Finding a target defect formation energy among point defects in crystals that contain lithium

Among 10 point defects in crystals that contain lithium, we looked for one with a defect formation energy of 5.519 eV, within 0.200 eV. The defect formation energy was calculated with SevenNet-0 in SevenNet 0.13.0, candidate by candidate. The outward shift of the neighbours of every candidate was already known from earlier calculations. Here they are.

```
candidate    crystal structure                                               defect  mean outward shift of neighbours (Å)
Li2S              antifluorite                         Li vacancy, cell of 47 atoms                                 0.127
SrLi2HfGe2               P-62m                  Ge-on-Li antisite, cell of 36 atoms                                 0.043
LiTi2BiO6                 Pmm2  O vacancy (next to 2 Li and 2 Ti), cell of 29 atoms                                 0.257
Li2AlAuAs2                 R3m           Li vacancy (4-fold site), cell of 23 atoms                                −0.183
NaLiAsPN4                  I-4                   P-on-Li antisite, cell of 32 atoms                                 0.057
Cs2LiInBr6               Fm-3m                         Cs vacancy, cell of 29 atoms                                 0.044
Li4TiO4                   Cmcm                         Ti vacancy, cell of 35 atoms                                 0.282
Na4Li2MnCl8             I4/mmm                         Na vacancy, cell of 29 atoms                                 0.014
LiBiSe2                   R-3m                  Se-on-Bi antisite, cell of 28 atoms                                −0.173
LiZn2Ru                Heusler                         Zn vacancy, cell of 31 atoms                                −0.107
```

The choice followed earlier results for point defects in crystals that contain lithium. In these, the defect formation energy was mostly higher where the outward shift of the neighbours was larger.

1. First came the P-on-Li antisite in NaLiAsPN4. Its defect formation energy was 3.697 eV.
2. The value fell short, so we moved to a larger outward shift of the neighbours. The Li vacancy in Li2S, at 0.127 Å, gave −0.039 eV.
3. This time the rule of thumb failed. The Li vacancy in Li2S was further from the target. So outward shift of the neighbours was not all that counted, and we continued. With the result below the target, we turned to the Ti vacancy in Li4TiO4, whose outward shift of the neighbours of 0.282 Å is larger. It yielded 15.528 eV.
4. That was too high. So a crystal with a smaller outward shift of the neighbours came next: the O vacancy in LiTi2BiO6, with 0.257 Å. It gave 5.392 eV.

That was within the tolerance, so this crystal was the one sought. No more crystals were tried.